**Which of the crystals of four elements has the wanted effective hole mass**

Which of 16 crystals of four elements has an effective hole mass of 1.27 mₑ, within 0.10 mₑ? The effective hole mass is calculated for one candidate at a time, with PW91 in SIESTA 5.4.2.

Each candidate has a known minimum direct gap from earlier calculations. See the table.

```
candidate	minimum direct gap (eV)
Li2TaNbO6 (R-3)	2.861
Li2TiWO6 (R3)	3.569
MgCd3Se2S2 (Cm)	1.060
LiZnAlF6 (P312)	5.966
Mg3TeSeS (P3m1)	1.485
Mg2HgSeS2 (Imm2)	1.378
AlInB2N4 (P3m1)	0.903
AlGaIn2O6 (P-6m2)	1.750
Al4In2As5P (Cm)	1.109
Be2HgSeS2 (Imm2)	1.245
BaZrAl2O6 (P4/mmm)	2.091
YTi2AuO6 (Pmn2_1)	1.367
Si2GeSnO8 (C2)	2.943
KHfPBr2 (P-6m2)	0.974
Ba2HfTiO6 (Amm2)	3.131
MgCd4SeS4 (R3m)	0.949
```

Earlier results for crystals of four elements help here. In these, the effective hole mass is mostly larger when the minimum direct gap is larger.

We begin with YTi2AuO6 and get 3.39 mₑ. Above the target. The next candidate, AlInB2N4, has a smaller minimum direct gap of 0.903 eV. It gives 0.81 mₑ. Draw a straight line through the last two results. It meets the target at a minimum direct gap of about 0.986 eV. So we try KHfPBr2, whose minimum direct gap is 0.974 eV. It gives 1.22 mₑ. The result meets 1.27 mₑ. This is the crystal we sought, found after three runs.